Adjusting the thickness of a hydrogen-capped film with (110) faces to set the electron affinity of SiGe (zinc blende)

To find the thickness of a hydrogen-capped film with (110) faces for which the electron affinity of SiGe (zinc blende) equals 3.135 eV within 0.030 eV, we run a series of HSE06@PBE calculations in GPAW 26.7.0. The structures used here come from a prior relaxation with PBE. Runs can be carried out at 4, 6, 7.9 and 9.9 Å but not in between or beyond these settings.

At 6 Å, the starting point, the result is 2.906 eV. The result lies below the target. To learn which way to go, we add a run at 7.9 Å, which gives 3.062 eV. The step helped, though not enough. Continuing to 9.9 Å gives 3.156 eV. That is within the tolerance, so the search stops here.

The runs discussed so far are gathered below, listed in the sequence in which they were done.

| thickness (Å) | electron affinity (eV) |
|---|---|
| 6 | 2.906 |
| 7.9 | 3.062 |
| 9.9 | 3.156 |